# Screening films that contain potassium for a target electron affinity

Among 11 films that contain potassium, we want one with an electron affinity of 1.907 eV, accepting a deviation of up to 0.080 eV. The candidates are run one by one with PBE0@PBE in GPAW 26.7.0. We did not relax the structures with the same method. They had been relaxed with r2SCAN before these calculations. Earlier calculations already give the band gap for every candidate. These values are collected here.

```
candidate,crystal structure,film,band gap (eV)
KHgS(001),C2/m,14.2 Å,2.4
KCl(110),CsCl type,10.6 Å,6.2
K2HBrO(100),P2_1/m,6.3 Å,5.5
K4HgP2(11-20),R-3m,8.4 Å,1.6
KInS2(11-20),R-3m,3.9 Å,4.3
KHF2(100),I4/mcm,5.6 Å,9.8
K2Zn6O7(100),P4_2/mnm,10.8 Å,3.5
KClO3(010),P2_1/m,5.6 Å,7.7
KBiS2(11-20),R-3m,8.2 Å,3.4
RbK2Cl3(010),Immm,9.5 Å,6.8
KSbS2(001),C2/c,5.8 Å,2.9
```

For films that contain potassium, previous results suggest that the band gap and the electron affinity tend to move in opposite directions: a larger band gap mostly means a smaller electron affinity. The search makes use of this.

1. We started with KSbS2(001), which gives 2.793 eV.
2. That is too high, so the next candidate should have a larger band gap. We chose K2HBrO(100), whose band gap is 5.5 eV, and it gives 0.652 eV.
3. A straight line through the last two results puts the target at a band gap of about 4.0 eV. Of the remaining candidates, KInS2(11-20) (4.3 eV) comes nearest, and it gives 2.046 eV.

The search has ended without a match. Taken together, the results so far and the rule that guided the search place the wanted crystal at band gap between 4.3 eV and 5.5 eV, but none of the untried candidates falls in that range. The nearest result came from KInS2(11-20), at 2.046 eV.